On the pressure required for a given lattice parameter a in Sr2ZnMoO6 (Fm-3m)

The question addressed here is what pressure gives Sr2ZnMoO6 (Fm-3m) a lattice parameter a of 8.00 Å, allowing a deviation of 0.01 Å. It is answered by calculations with PBE in CP2K. Results can be obtained at 0, 2.5, 5 and 7.5 GPa, but not at intermediate or further settings.

The search begins at 0 GPa, where the result is 8.04 Å. So far the value is too high. It is known that pressure usually shortens the lattice parameters. The search therefore continues with 5 GPa, and the result is 7.95 Å. A linear estimate from the last two results places the target near 2.2 GPa, so the next run is made at 2.5 GPa, yielding 8.00 Å. As this lies within the tolerance around the target value, 8.00 Å, the search stops here after three runs.